### A search over share of Nb replaced by Ta for a target density in NbN (NiAs type)

Aim of this experiment: find the share of Nb replaced by Ta that brings the density of NbN (NiAs type) to 13.60 g/cm³ (tolerance 0.30 g/cm³). Method: HSE06, as implemented in the unnamed code. No settings other than 0, 12.5, 62.5, 87.5 and 100 % can be used for a run.

We begin with 12.5 %, which yields 9.36 g/cm³. This is too low, and one point alone does not tell us which way to move. The second run, at 87.5 %, gives 14.56 g/cm³. Drawing a straight line through the last two results, we expect the target near 74 %. The closest setting we can use is 62.5 %. It gives 12.83 g/cm³. Between 62.5 % and 87.5 % there is no further setting to try. Their results bracket the target of 13.60 g/cm³, but neither lies within the tolerance, so the search stops here. We report 62.5 % as the closest, with 12.83 g/cm³, and note that a linear interpolation places the target at about 74 %.